### Locating a crystal of specified volume per atom among crystals that contain oxygen

Among 16 crystals that contain oxygen, one is sought whose volume per atom lies within 0.400 Å³ of 9.570 Å³. The volume per atom is obtained candidate by candidate from SevenNet-l3i5+D3(BJ) calculations in SevenNet 0.13.0. The known mean atomic masses of the candidates are as follows.

```
candidate     structure  mean atomic mass (u)
Bi2SeO5            Aem2                 72.12
SnC3O8               C2                 23.56
MgZn2O3            P3m1                 33.84
Na2La2Zr3O10     I4/mmm                 44.56
AlInCu2O4          Imm2                 41.61
Ba3PbO4            Amm2                 85.40
Ba7CaSn8O24       Pm-3m                 58.38
LiCd5O3F5           R3m                 50.86
MgHf2CdO6            R3                 58.97
SnSiO4             Cmmm                 35.13
ZnSnO2           P2_1/m                 54.02
La5AlO9              R3                 57.70
CaTiO3           I4/mcm                 27.19
SeCO                R3m                 35.66
LiTaNbAgO6           R3                 48.47
Ge2Bi2O7          Fd-3m                 61.38
```

Earlier results for crystals that contain oxygen show that those with a higher mean atomic mass mostly have a larger volume per atom. This guides the choice of candidate.

MgHf2CdO6 is taken first. Its volume per atom is 12.294 Å³. The result exceeds the target. The next candidate is therefore LiTaNbAgO6, whose mean atomic mass is lower at 48.47 u, and it yields 12.297 Å³. LiTaNbAgO6 does not follow the expected tendency: its result moves away from the target, so factors other than the mean atomic mass play a part. With the result above the target, SeCO follows, having a mean atomic mass of 35.66 u, which is lower. Its result is 26.547 Å³. With SeCO, the search moves away from the target despite the rule of thumb, indicating that more than the mean atomic mass matters. With the result above the target, SnC3O8 follows, having a mean atomic mass of 23.56 u, which is lower. Its result is 9.702 Å³. The result falls within the tolerance of the target, so this is the crystal being sought.